### Finding the shear strain between [100] and [010] for a set mean nearest-neighbour distance in Al4Ga2Sb3As3 (Cm)

The task is to find the shear strain between [100] and [010] that brings the mean nearest-neighbour distance of Al4Ga2Sb3As3 (Cm) to 2.5178 Å, within 0.0005 Å. Each run uses MACE-MPA-0 in MACE. Runs are possible at 0, +2.25, +4.5 and +6.75 % only.

The first run, at 0 %, gives 2.5275 Å. The first result, from a setting at the end of the range, lies above the target. The remaining settings all lie on one side, and the search picks +2.25 % from them. This run returns 2.5256 Å. The value moved toward the target without reaching it. A run further on, at +4.5 %, gives 2.5224 Å. By a linear estimate from the last two runs, the target lies at about +7.7 %. At the nearest setting, +6.75 %, the result is 2.5178 Å. This result is close enough to 2.5178 Å, and the search ends after four runs.